# A screen of crystals of space group I-4 that contain selenium for a chosen mean nearest-neighbour distance

This search covered 15 crystals of space group I-4 that contain selenium and sought a mean nearest-neighbour distance of 2.6030 Å, within 0.0090 Å. Each candidate was calculated individually with PET-MAD-S 1.6+D3(BJ) using UPET. The previously known mean atomic mass of the candidates is tabulated below.

```
candidate,mean atomic mass (u)
CaIn2Se4,84
ZnSiPbSe4,88
ZnSnPbSe4,101
Cd5Te4Se,115
ZnIn2Se4,87
Ga2CuAgSe4,78
MgAlGaSe4,62
ZnGePbSe4,94
GaCu2BSe4,65
AlGaAg2Se4,79
In2CdSe4,94
BaLiAgGeSe4,80
GaInAg2Se4,90
In2HgSe4,107
Al2CuAgSe4,68
```

Previous results on crystals of space group I-4 that contain selenium showed the mean atomic mass and the mean nearest-neighbour distance mostly rising together, those with a higher mean atomic mass having a larger mean nearest-neighbour distance. This guided the search.

For AlGaAg2Se4, calculated first, the mean nearest-neighbour distance came out as 2.4537 Å. The value lay below the target, and the search moved to a higher mean atomic mass. The candidate ZnGePbSe4, with a mean atomic mass of 94 u, gave 2.4741 Å. The result fell short of the target, so a candidate with a higher mean atomic mass was calculated next. For In2HgSe4, with 107 u, the result was 2.6088 Å. This value fell within the tolerance, so the crystal was accepted and the search was concluded.